The question considered here is the biaxial strain in the (001) plane at which Li2PbAsN (P4/mmm) attains a strain normal to the plane of 0.333 %, with a tolerance of 0.050 %. Calculations with PBE, carried out in Quantum ESPRESSO 7.5, are used to answer it. Calculations are available only at -1, -0.5, +0.5 and +1 %.

At +0.5 %, the starting point, the calculation gives -0.240 %. So far the result is too low. It is known that a crystal that is stretched in a plane usually gets thinner across it. The search therefore moves to -0.5 %, and the result there is 0.242 %.

The direction of the last step was correct, but its size was not sufficient. A run further on, at -1 %, yields 0.491 %. The results for -1 % and -0.5 %, two neighbouring settings, enclose the target of 0.333 %, and no setting between them is available. Neither result is within the tolerance. The closer one is -0.5 %, with 0.242 %, and a straight-line estimate reaches the target at about -0.68 %.